The question addressed is at which pressure the lattice parameter c of NbRu3O8 (Cmmm) reaches 5.7654 Å, within 0.0030 Å. This is answered by PBE calculations in GPAW 26.7.0. Only the settings 0, 2, 4 and 6 GPa are available for the runs.

A first run was made at 0 GPa, giving 5.8029 Å. It is known that pressure usually shortens the lattice parameters. As the current value is too high, 4 GPa is chosen for the next run, and a value of 5.7651 Å is obtained. The result lies within the tolerance of the target, and no further runs are made. In total, two runs were required. By interpolation between the runs, a value of exactly 5.7654 Å is expected at about 3.97 GPa.